Selecting among point defects in crystals that contain barium by defect formation energy

Among 11 point defects in crystals that contain barium, the task is to find one with a defect formation energy of 1.9 eV, within 0.4 eV. The defect formation energy is calculated with PBEsol in VASP 6.6.1, one candidate at a time. From earlier calculations, the outward shift of the neighbours is already known for each candidate. The values are as follows.

| candidate | crystal structure | defect | mean outward shift of neighbours (Å) |
|---|---|---|---|
| BaAgAs | P6_3/mmc | As vacancy, cell of 23 atoms | 0.030 |
| Ba3MgNb2O9 | P-3m1 | O vacancy (next to 2 Nb), cell of 29 atoms | 0.067 |
| BaAu2 | P6/mmm | Au vacancy, cell of 35 atoms | −0.075 |
| BaLaAlO4 | I4mm | Al vacancy, cell of 34 atoms | 0.200 |
| Ba3Mo2O7 | I4/mmm | Ba vacancy (9-fold site), cell of 23 atoms | 0.027 |
| Ba3TiMoO8 | R3m | Ba vacancy (6-fold site), cell of 25 atoms | 0.129 |
| BaTiO3 | P4mm | Ba vacancy, −1% biaxial strain in the (001) plane, cell of 29 atoms | 0.039 |
| BaTi2PbO6 | P4mm | Ti vacancy, cell of 29 atoms | 0.244 |
| Ba2CoWO6 | Fm-3m | O vacancy, cell of 29 atoms | 0.108 |
| Ba2ZrNbO6 | P4/mmm | Ba vacancy, cell of 29 atoms | 0.083 |
| BaSnO3 | cubic perovskite | Ba vacancy, cell of 34 atoms | 0.129 |

Since earlier results for point defects in crystals that contain barium mostly pair a larger outward shift of the neighbours with a higher defect formation energy, the outward shift of the neighbours of each candidate serves as a guide to its defect formation energy. The first candidate is the Al vacancy in BaLaAlO4, and its defect formation energy comes out at 10.8 eV. Since the value is too high, the next choice is the Au vacancy in BaAu2, with a smaller outward shift of the neighbours of −0.075 Å. The result is −0.1 eV. A linear estimate from the last two results places the target near an outward shift of the neighbours of −0.025 Å. The closest remaining candidate is the Ba vacancy in Ba3Mo2O7 (0.027 Å), which gives 2.9 eV. Summary of the search: no match was found. The outward shift of the neighbours of the wanted crystal is expected to lie between −0.075 Å and 0.027 Å, based on the values obtained so far and the selection rule. The untried candidates all fall outside this range. The closest computed value is 2.9 eV, for the Ba vacancy in Ba3Mo2O7.